Which of 11 crystals that contain niobium reaches a formation energy of -1.02 eV/atom, within 0.10 eV/atom, is settled by calculation. With RPBE in SIESTA, the candidates are treated one at a time.

Earlier calculations give the mean nearest-neighbour distance of every candidate. These values are collected in the following table.

```
candidate          mean nearest-neighbour distance (Å)
NbIrRu2 (Heusler)                                 2.72
TaNbCu2O6 (R3)                                    1.98
Nb7Cu6 (R-3m)                                     2.61
Nb7Ni6 (R-3m)                                     2.59
ZrNbCl6 (Fm-3m)                                   2.47
Ti2Nb2VN5 (I4mm)                                  2.12
Ba3Ti2NbO9 (Cmmm)                                 2.20
NbMoN2 (P6_3/mmc)                                 2.22
HfNbO4 (P-4m2)                                    2.06
NbP (I4_1md)                                      2.56
HfNbSi4 (F222)                                    2.61
```

For crystals that contain niobium, previous results indicate that the mean nearest-neighbour distance and the formation energy tend to rise together, those with a larger mean nearest-neighbour distance mostly having a higher formation energy. We use this to pick candidates.

1. First we calculate Nb7Ni6, which gives -0.21 eV/atom.
2. Too high. Following the rule of thumb, we choose ZrNbCl6, whose mean nearest-neighbour distance of 2.47 Å is smaller, and find -1.45 eV/atom.
3. A straight line through the last two points meets the target at a mean nearest-neighbour distance of about 2.51 Å. The nearest candidate left, NbP with 2.56 Å, gives -1.00 eV/atom.

With this, the crystal that matches the target of -1.02 eV/atom has been found.